### Determination of the share of Al replaced by Sc at which Al3GaO6 (R3) attains a target lattice parameter c

Target: a lattice parameter c of 13.23 Å (tolerance 0.05 Å) for Al3GaO6 (R3), adjusted through the share of Al replaced by Sc. Method: SevenNet-0, SevenNet 0.13.0. Within this data set, the setting takes the values 0, 33.3, 66.7 and 100 % only.

The first run, at 33.3 %, gives 13.53 Å. This is above the target. A single run does not show which direction to take, so a second run was made at 100 %, giving 14.20 Å.

A linear estimate based on the last two runs gives about 3 %. Of the available settings, 0 % is closest. It yields 13.25 Å. With this result inside the tolerance, the search is complete. It required three runs.